**Adjustment of strain along [100] under uniaxial stress to reach a prescribed mean nearest-neighbour distance for Al2Ru (I4/mmm)**

Sought is the strain along [100] under uniaxial stress at which Al2Ru (I4/mmm) has a mean nearest-neighbour distance of 2.6059 Å, within 0.0005 Å. Calculations with PBE in CP2K are used. The settings available for runs are limited to -1.5, -1, -0.5 and 0 %.

At -1 %, a value of 2.5996 Å is obtained.
It is known that stretching a crystal usually moves its atoms apart. With the current value too low, -0.5 % was therefore chosen next, and 2.6027 Å was obtained.
A straight line through the last two runs reaches the target at about +0.02 %. The nearest available setting is 0 %, which gives 2.6059 Å.
This result lies within the tolerance of the target value, so no further runs were made.